At which share of Ag replaced by Cu does the net spin moment per atom of CoAg (WC type) reach 0.770 μB, within 0.008 μB? I ran WC calculations in FLEUR to find out. All structures come from an earlier relaxation with LDA. For this check, the available settings are 0, 25, 50, 75 and 100 %, so the answer has to come from one of those.

First run at 50 %: 0.809 μB. The value is above the target, but one run says nothing about the slope. A second run at 75 % gives 0.785 μB.

A straight line through the last two runs reaches the target at about 91 %. The nearest available setting is 100 %, which gives 0.746 μB. This search ends without a match. The target, 0.770 μB, falls between the results for the neighbouring settings 75 % and 100 %, and neither is close enough. 75 % comes nearest, with 0.785 μB. A linear estimate puts the target at roughly 85 %.